**Finding the biaxial strain in the (0001) plane that gives K6ZnSe4 (P6_3mc) a chosen strain normal to the plane**

Which biaxial strain in the (0001) plane yields a strain normal to the plane of 1.356 % (within 0.100 %) for K6ZnSe4 (P6_3mc)? We answer with PET-OMat-S calculations in UPET. Only -1.5, -0.75, +0.75 and +1.5 % are available as settings for the runs.

At +1.5 %, the first calculation yields −1.396 %. We know that a crystal that is stretched in a plane usually gets thinner across it. With the current value too low, this points to +0.75 %, which yields −0.698 %. A linear estimate puts the target at about −1.46 %. The closest available setting is −1.5 %, which yields 1.361 %. We accept this result, since it falls within the tolerance around the target 1.356 %. The search ends after three runs.

The table lists every run described above, in the order in which we make them.

```
strain (%)  normal strain (%)
1.5                    −1.396
0.75                   −0.698
−1.5                    1.361
```